## Screening crystals of four elements for a target band gap

Target band gap 0.7 eV, tolerance 0.1 eV, among 11 crystals of four elements. Calculations one candidate at a time, revPBE+D3(BJ) in Quantum ESPRESSO 7.5. The crystal structures were relaxed beforehand with r2SCAN. Each candidate's mean atomic mass is already available:

```
candidate           mean atomic mass (u)
Mg3Si2GeP6 (P31m)                     32
NaSrInHg (P4/nmm)                    107
Mg3TeSeS (P3m1)                       52
Si4GeSn2C (Cm)                        54
MgZnCd2O4 (Cmc2_1)                    47
Zn3TeSeS (P3m1)                       72
Al2GaInSb4 (P-42m)                    91
CaMgGe4O10 (P1)                       32
Hg3TeSeS (P3m1)                      140
Cd10Te8SeS (Pm)                      113
Si2GeSnO8 (P3)                        31
```

Guide for the search: in crystals of four elements, earlier results pair a higher mean atomic mass mostly with a smaller band gap.

Starting with Zn3TeSeS, the band gap comes out as 0.5 eV. Since the value is below the target, Si4GeSn2C follows, with its lower mean atomic mass of 54 u. It gives 0.0 eV. Contrary to the expected trend, Si4GeSn2C ends up further from the target. The mean atomic mass does not account for everything. A lower mean atomic mass should raise the result. Candidate CaMgGe4O10 (32 u) gives 2.8 eV. Straight-line estimate: mean atomic mass 48 u. Next: MgZnCd2O4, at 47 u. Result 0.7 eV. This crystal meets the target within tolerance, found after four runs. End of search.